**Pressure as a handle on the volume per atom of Al2Ga2Sb3P (Amm2)**

At which pressure does the volume per atom of Al2Ga2Sb3P (Amm2) reach 27.471 Å³, to within 0.040 Å³? We answer this with PW91 calculations in SIESTA 5.4.2. Only the settings 0, 0.5, 1 and 1.5 GPa are available for runs.

At 0 GPa, the first result is 27.985 Å³. Our value is too high. It is known that pressure lowers the volume per atom. Following that, we try 0.5 GPa and obtain 27.733 Å³.

A linear estimate from the last two runs puts the target near 1.02 GPa. We run at 1 GPa, the closest setting available, and get 27.487 Å³. This result is close enough to 27.471 Å³, so we stop here.

The following table gives each of these runs in turn, from first to last.

```
pressure (GPa)	volume per atom (Å³)
0	27.985
0.5	27.733
1	27.487
```